The question is at which biaxial strain in the plane normal to [001] the volume per atom of K3Sb (P6_3/mmc) comes to 44.1 Å³, within 0.1 Å³. It was answered by calculations with PBEsol using the unnamed plane-wave code. The settings available for the runs are limited to 0, +0.75, +2.25 and +3 %.

Initially, a value of 41.8 Å³ was obtained at 0 %.

The result up to this point was too low. This, together with the fact that stretching a crystal usually gives it more volume, led to +0.75 % being calculated next, and 42.4 Å³ was obtained.

By a linear estimate, the target is reached at about +2.87 %. The run at the nearest setting, +3 %, yielded 44.1 Å³.

The value agrees with the target of 44.1 Å³ within the tolerance, and the search was therefore stopped after three runs.